The aim is to find, among 15 crystals that contain indium, a crystal with an elastic constant C11 of 119 GPa within 5 GPa. Candidates are calculated one after another with MACE-MPA-0 in MACE. The table lists the formation energy of each candidate, taken from earlier calculations.

```
candidate    structure  formation energy (eV/atom)
InCuGe2O6           R3                      -1.517
Ga2In5Sb7          R3m                      -0.119
Al3GaIn3P7         R3m                      -0.394
Al8InPb3         P-3m1                       0.239
In4BiSbP2          R3m                      -0.077
GaIn2Sb2As        P3m1                      -0.159
In2Ni3Sn        P6/mmm                      -0.215
V4InAuSe8        F-43m                      -0.582
InCuSn2          P-6m2                       0.045
Ga3In5Ni4        P-43m                      -0.164
AlGaIn2Sb4         R3m                      -0.124
Ga3In4As5P2        R3m                      -0.250
AlInSe3            R32                      -0.583
LuInCu2O4        P-3m1                      -1.939
In6As3P2N         P31m                      -0.138
```

Earlier results indicate that, for crystals that contain indium, the elastic constant C11 is mostly lower where the formation energy is higher. The choice of candidates follows this pattern. The search begins with In2Ni3Sn. Its elastic constant C11 is 185 GPa. The result lies above the target. The next candidate therefore has a higher formation energy: Al8InPb3, at 0.239 eV/atom, which gives 52 GPa. A linear estimate from the last two results places the target near a formation energy of 0.010 eV/atom. The closest remaining candidate is InCuSn2 (0.045 eV/atom), which yields 63 GPa. Too low. A lower formation energy should help, so GaIn2Sb2As (-0.159 eV/atom) comes next and yields 80 GPa. The value falls short of the target, so the next choice is Ga3In5Ni4, whose formation energy is lower at -0.164 eV/atom. Its result is 120 GPa. This crystal is the one that was looked for, and the search ends here.